The search covers 13 crystals that contain yttrium for a density of 5.6 g/cm³ ± 0.3 g/cm³. Each candidate is calculated separately with BLYP in SIESTA.

Candidates and their mean atomic mass, known beforehand:

```
candidate,structure,mean atomic mass (u)
YMg2,P6/mmm,45.8
Y2ZnPt,P4/mmm,109.6
YSc2N3,P4/mmm,36.8
YAu,CsCl type,142.9
YIr,CsCl type,140.6
YMg,CsCl type,56.6
YSc2P3,P4/mmm,45.3
YTaO4,P2/c,55.6
YAl2GaN4,Pm,33.6
YF3,ReO3 type,36.5
YSc2As3,P4/mmm,67.3
Y2C3N6,C2/m,27.1
YAlGa2N4,Cmm2,38.9
```

The choice is guided by earlier results for crystals that contain yttrium: where the mean atomic mass is higher, the density is mostly higher as well.

First run: YMg, giving 3.4 g/cm³. To raise the value, Y2ZnPt (mean atomic mass 109.6 u, so higher) is tried: 8.0 g/cm³. To bring the value down, YSc2As3 (mean atomic mass 67.3 u, so lower) is tried: 4.8 g/cm³. The search rule, applied to the data collected, narrows the required mean atomic mass to between 67.3 u and 109.6 u. None of the candidates still untested lies inside these limits. YSc2As3 came closest, with 4.8 g/cm³. The search is therefore stopped without a crystal that meets the target of 5.6 g/cm³.